The task is to find the pressure at which CdSe (wurtzite) has a width of the top valence band of 1.61 eV. A deviation of 0.02 eV is allowed. Each run uses PBE in the unnamed code. Only a fixed set of settings is available. These are 0, 1.5, 3 and 7.5 GPa.

We start at 0 GPa. The result is 1.56 eV. The first run used the setting at one end of the range, and its result was too low. Only settings on one side of it are left. The next run uses 3 GPa. It gives 1.73 eV. Draw a straight line through the last two results. It meets the target near 0.9 GPa. The closest setting we can use is 1.5 GPa, which gives 1.65 eV. Here the target of 1.61 eV lies between two neighbouring settings, 0 GPa and 1.5 GPa. Neither of their results is within the tolerance. Of the two, 1.5 GPa comes closest, at 1.65 eV. Interpolating linearly, the target would be met at about 0.8 GPa.